## Screening crystals that contain nickel for a target Young's modulus

Which of 10 crystals that contain nickel has a Young's modulus of 163.8 GPa, within 3.0 GPa? The Young's modulus is calculated with EAM in LAMMPS, one candidate at a time. The candidates and their mean nearest-neighbour distances, as obtained in earlier calculations:

| candidate | mean nearest-neighbour distance (Å) |
|---|---|
| FeCo3Ni3Pt (P-4m2) | 2.50 |
| Fe3Ni8Au (Pmmm) | 2.50 |
| Zr3Al3NiCu2 (P-62m) | 2.60 |
| AlNiCu2 (P3m1) | 2.55 |
| Ni3Au2 (R-3m) | 2.61 |
| Fe3CoNi7Pd (Pmm2) | 2.50 |
| Fe4Ni3Pt (P4/mmm) | 2.51 |
| NiCu6 (C2/m) | 2.54 |
| Fe2CoNi5 (P4/mmm) | 2.50 |
| Co2Ni2Pd3Pt (Amm2) | 2.61 |

In earlier results for crystals that contain nickel, mean nearest-neighbour distances and Young's moduli mostly move in opposite directions: a larger mean nearest-neighbour distance, a lower Young's modulus. The selection follows this trend.

1. Zr3Al3NiCu2 comes first and gives 86.3 GPa.
2. Since that is too low, FeCo3Ni3Pt, with a smaller mean nearest-neighbour distance of 2.50 Å, is next. Result: 162.9 GPa.

It meets the target 163.8 GPa, and the search ends with this crystal.